The following question is considered: at which biaxial strain in the (0001) plane is an in-plane stress of -0.46 GPa obtained for Ba2TeS (R-3m), within 0.09 GPa? It is answered by calculations with r2SCAN in GPAW. The settings open to calculation are restricted to -1.5, -0.75, +0.75 and +1.5 %.

The search is begun at +0.75 %, where 0.43 GPa is obtained. Because the current result is too high and more stretching needs more tensile stress, the search proceeds to -1.5 %. The value found there is -0.92 GPa. A linear estimate from the last two runs places the target at about -0.73 %. The run is therefore made at -0.75 %, the nearest available setting, and yields -0.45 GPa. The deviation from the target of -0.46 GPa is within the tolerance, so the search stops here, after three runs in all.